The question: which of 16 films that contain carbon has an electron affinity of 3.453 eV, within 0.060 eV? We calculate the electron affinity with LDA in CP2K 2026.2, one candidate at a time. The crystal structures had been relaxed beforehand, using PBE. Earlier calculations give us the band gap of every candidate, listed below.

| candidate | crystal structure | film | band gap (eV) |
|---|---|---|---|
| Al4TeC2S(11-20) | – | 7 Å, S at the surface | 1.0 |
| SiGe2C3(010) | Cm | 6.4 Å | 0.3 |
| CO2(100) | P4_12_12 | 8.2 Å | 5.0 |
| LaB5C(110) | P4mm | 5.9 Å | 0.2 |
| SiC(110) | zinc blende | 20.1 Å, H-capped | 1.6 |
| Si2GeC(010) | Cm | 6.9 Å | 0.3 |
| TiSiC2(10-10) | P6_3mc | 11.2 Å | 0.5 |
| In2CS(11-20) | R3m | 7.7 Å | 0.5 |
| Na4ZrCO6(100) | C2 | 4.7 Å | 2.4 |
| Si3Ge5C2(010) | Cm | 3.7 Å | 0.7 |
| Si3SnC4(11-20) | P3m1 | 6.4 Å | 0.7 |
| Si3Ge3Sn2C2(010) | Cm | 3.8 Å | 0.8 |
| Al2TeC(11-20) | – | 7 Å, Te at the surface | 0.7 |
| Si3GeC2(100) | Imm2 | 8.1 Å | 0.2 |
| Al2CS(11-20) | R3m | 6.9 Å | 1.0 |
| Si3PbC4(11-20) | P3m1 | 8.1 Å | 0.3 |

Earlier results for films that contain carbon show that those with a larger band gap mostly have a smaller electron affinity. We use this to guide the choice.

Starting with TiSiC2(10-10), we get 4.580 eV. Above the target, so we choose Na4ZrCO6(100), whose band gap of 2.4 eV is larger, and obtain 1.940 eV. Below the target, so we choose Si3Ge5C2(010), whose band gap of 0.7 eV is smaller, and obtain 4.361 eV. Too high, so we move to a larger band gap and try SiC(110) (1.6 eV), which gives 3.457 eV. This crystal meets the target, and we stop after four runs.